### Dependence of the volume per atom of SiGeN2O (P2_1) on the strain along [010] under uniaxial stress

For SiGeN2O (P2_1), the strain along [010] under uniaxial stress is varied until the calculated volume per atom equals 12.81 Å³ within 0.02 Å³. All runs use PBEsol in GPAW. Calculations are available only at the settings -2, -1, 0, +1 and +2 %.

The search begins at 0 %, where the result is 13.00 Å³. It is established that stretching a crystal usually gives it more volume. Since the value so far is too high, the search moved to -2 %, where the calculation gave 12.81 Å³. Since this value is within the tolerance of the target value, no further runs are needed.